## A target Young's modulus among crystals of space group I-4m2

Which of 11 crystals of space group I-4m2 has a Young's modulus of 53 GPa, within 8 GPa? We calculate Young's modulus for one candidate at a time, at the PET-MAD-S 1.6 level with UPET 0.3.1. The table below lists the volume per atom of each candidate, known from earlier calculations.

```
candidate  volume per atom (Å³)
NbInSi2O8                10.626
Nb4CN2                   12.253
Al3SbAs2                 25.028
Si5Sn                    22.329
In3SbAs2                 30.482
MgZn4S5                  20.159
InCuAg2                  16.837
TiAlAgRu                 15.087
K5BaSrSb3                43.214
Ga3SbAs2                 24.770
VWC                      11.717
```

Among crystals of space group I-4m2, a larger volume per atom has mostly gone with a lower Young's modulus in earlier results. The choice of candidates follows this trend.

The first candidate, Nb4CN2, gives a Young's modulus of 262 GPa. Since the value is too high, In3SbAs2 is tried next, having a larger volume per atom of 30.482 Å³. It yields 61 GPa. Matching the target of 53 GPa, this crystal is the one sought, found after two runs.